This entry searches 8 crystals that contain titanium for a minimum direct gap of 3.41 eV within 0.10 eV, calculating one candidate at a time by r2SCAN in the unnamed plane-wave code. I list the formation energy of each candidate as found in earlier calculations.

```
candidate           formation energy (eV/atom)
Ca2TiSnO6 (Pmm2)                         −2.86
KTi2AlO6 (P4/mmm)                        −2.51
Hf3TiO8 (I-42m)                          −3.65
Zr3TiSe8 (Pmm2)                          −1.38
BaTiS4 (C2/c)                            −1.55
TiO2 (C2/m)                              −3.33
MgTi2PbO6 (Pmm2)                         −2.77
ZrTiCo2Bi2 (P-4m2)                       −0.34
```

Among crystals that contain titanium, a higher formation energy has mostly gone with a smaller minimum direct gap in earlier results. I let this guide which candidate to try. The first candidate is Zr3TiSe8, and its minimum direct gap comes out as 0.89 eV. To bring the value up I take Hf3TiO8, whose formation energy of −3.65 eV/atom is lower. It yields 4.03 eV. From the last two results, a straight line points to a formation energy of about −3.20 eV/atom. I take TiO2, whose formation energy of −3.33 eV/atom is the closest remaining, and get 3.40 eV. This crystal fits 3.41 eV, and it ends the search after three runs.